Goal: among 12 crystals that contain titanium, one with a density of 6.83 g/cm³, within 0.20 g/cm³. The density is calculated per candidate with PBE in VASP.

Each candidate's mean atomic mass is already available. The table lists it.

| candidate | mean atomic mass (u) |
|---|---|
| ScTiBi2O6 (R3) | 61 |
| Ti4Si3Ge (P2/m) | 44 |
| TiSi5C6 (P31m) | 22 |
| ZrTiSiGe (P2_1) | 60 |
| Hf6TiC7 (R-3m) | 86 |
| Ti2SiGe3 (Cm) | 57 |
| Ti2TaPd3Ge3 (Amm2) | 90 |
| TiTa2NbO8 (Imm2) | 53 |
| TiGeO4 (Cmmm) | 31 |
| Ti2Pd (I4/mmm) | 67 |
| TiSb2 (I4/mcm) | 97 |
| TiNi (Cmcm) | 53 |

For crystals that contain titanium, earlier results link a higher mean atomic mass to a higher density in most cases. The choice of candidates follows this rule.

The search begins with ZrTiSiGe, which gives 5.86 g/cm³.

The value is too low. Ti2Pd, with a higher mean atomic mass of 67 u, comes next and gives 6.92 g/cm³.

This is the crystal the search was looking for.